At what thickness of a film with (001) faces does the density of states near the Fermi level of Co2NiSi6 (Immm) reach 0.44 states/eV per atom, within 0.01 states/eV per atom? Calculations with LDA in VASP 6.6.1 were used to find out. Calculations are available only at the following settings: 5.6, 11.2, 16.8 and 22.5 Å.

The search begins at 22.5 Å, which gives 0.31 states/eV per atom.
The first run sat at one end of the available settings and its value came out too low. That leaves only the settings on one side, so the next run uses 16.8 Å, which gives 0.35 states/eV per atom.
Still short of the target, though in the right direction. A run further along, at 11.2 Å, yields 0.44 states/eV per atom.
That is close enough to the target of 0.44 states/eV per atom, and the search ends.